**Biaxial strain in its plane as a control of the ionisation energy in NbReMo2S8 (single layer)**

For NbReMo2S8 (single layer), we seek the biaxial strain in its plane giving an ionisation energy of 5.899 eV, with a tolerance of 0.006 eV, from HSE06 calculations carried out in VASP 6.6.1. The calculations start from structures previously relaxed with PBEsol. Calculations are available only at 0, +1, +2 and +3 %.

Starting at 0 %, we obtain 6.021 eV. At the extreme setting the first result was too high, which leaves settings on one side only. The next run, at +1 %, gave 5.973 eV.

From the last two runs, a linear estimate puts the target at about +2.5 %. The closest available setting is +3 %, which gives 5.897 eV. This value falls within the tolerance, and no further runs are needed.